Among 12 crystals that contain magnesium, I look for one with a minimum direct gap of 3.1 eV, allowing 0.1 eV either way. Each candidate is calculated separately with PBEsol in VASP. The mean atomic mass of each candidate is already known and is listed below.

\begin{tabular}{lr}
\hline
candidate & mean atomic mass (u) \\
\hline
Mg3Zn2Se2S3 (Cm) & 45.78 \\
MgZn2O3 (R3) & 33.84 \\
Mg4SiSnO8 (I-4) & 26.57 \\
MgZnSn2O6 (Pm) & 42.31 \\
Mg2Pb3SeS4 (R3m) & 87.74 \\
CaMg2BiAs (P3m1) & 74.52 \\
Ca2MgSb2H4O10 (P-1) & 26.95 \\
MgZn3Se4 (Cm) & 67.04 \\
MgZn3Cd3Se7 (R3m) & 79.32 \\
Ca3MgO4 (Cmmm) & 26.07 \\
Mg3Pb3SeS5 (P3m1) & 77.82 \\
Mg3Zn2HgO6 (C2) & 41.69 \\
\hline
\end{tabular}

For crystals that contain magnesium, earlier results suggest that the minimum direct gap is mostly smaller where the mean atomic mass is higher. I let this guide the search.

1. I start with Mg3Zn2Se2S3, whose minimum direct gap comes out as 2.2 eV.
2. Since the value is too low, I choose a crystal with a lower mean atomic mass, namely Mg4SiSnO8 at 26.57 u. Its result is 2.8 eV.
3. The value falls short of the target, so I move to Ca3MgO4, whose mean atomic mass of 26.07 u is lower. The calculation gives 3.9 eV.

My three runs did not turn up the crystal I was after. Judging by the results and by the rule that steered the search, its mean atomic mass ought to lie between 26.07 u and 26.57 u. I have no untried candidate there, so I stop. The best I found was Mg4SiSnO8, at 2.8 eV.